### Searching crystals with the zinc-blende structure for a target density

This entry identifies which of 12 crystals with the zinc-blende structure has a density of 10.5 g/cm³, within 0.3 g/cm³. It calculates the density for one candidate at a time with r2SCAN+D3(BJ) in VASP 6.6.1. Below, the table shows the mean atomic mass of each candidate, available beforehand.

```
candidate  mean atomic mass (u)
BeTe                         68
InAs                         95
BAs                          43
TlB                         108
GaF                          44
SnTe                        123
TaN                          97
PtSe                        137
CuO                          40
MgO                          20
BeS                          21
HgTe                        164
```

The search relies on a trend from earlier results for crystals with the zinc-blende structure: where the mean atomic mass is higher, the density is mostly higher as well.

The search starts with BeTe, whose density comes out at 5.1 g/cm³. Since the value lies below the target, the search picks PtSe, whose mean atomic mass of 137 u is higher. It gives 10.3 g/cm³. This matches the target of 10.5 g/cm³, and the search ends after two runs.